The task is to find, among 8 crystals of space group P3m1, one with an effective hole mass of 1.22 mₑ, within 0.04 mₑ. Candidates are calculated one by one with r2SCAN+rVV10 in VASP 6.6.1. For each candidate, the minimum direct gap is known from earlier calculations. The table shows these values.

```
candidate,minimum direct gap (eV)
YAlO3,3.8
ZnPbS2,1.7
GeBiSb3Se7,0.3
PtSnS4,1.8
GeBi3SbTe7,0.7
Hf4SeS7,1.4
GeBi2Sb2Se7,0.4
Ga2InBN4,1.4
```

Among crystals of space group P3m1, those with a larger minimum direct gap mostly have a larger effective hole mass. We use this trend to choose the next candidate. For the first candidate, GeBiSb3Se7, the effective hole mass is 0.22 mₑ. Too low. Next comes YAlO3, whose minimum direct gap is larger at 3.8 eV. Its result is 1.30 mₑ. Above target. We move to a smaller minimum direct gap and calculate PtSnS4, at 1.8 eV. This gives 1.22 mₑ. Its result meets the target of 1.22 mₑ. This crystal is the answer.